# Matching a desired Young's modulus across crystals of space group P-3m1

We sought which of 11 crystals of space group P-3m1 has a Young's modulus of 59.64 GPa, within 3.00 GPa, calculating the Young's modulus one candidate at a time with r2SCAN+rVV10 in VASP 6.6.1. The following table collects the volumes per atom of the candidates, which are known from earlier calculations.

| candidate | volume per atom (Å³) |
|---|---|
| MgH2O2 | 7.733 |
| MnH2O2 | 8.633 |
| SiH | 16.034 |
| CdH2O2 | 9.714 |
| HC | 6.313 |
| Pb3Te2Se | 32.447 |
| MoSeS | 19.352 |
| HfSnS4 | 22.642 |
| GeH | 17.005 |
| HfSnSe4 | 25.858 |
| Hf2Se3S | 24.527 |

Since earlier results for crystals of space group P-3m1 show that a larger volume per atom mostly goes with a lower Young's modulus, the candidates are chosen with this in mind.

The first candidate is MgH2O2, with a calculated Young's modulus of 115.65 GPa. As the result is too high, HfSnS4 was taken next because of its larger volume per atom, 22.642 Å³, and it gives 62.21 GPa. This crystal is therefore the one that was looked for, and the search ends after two runs.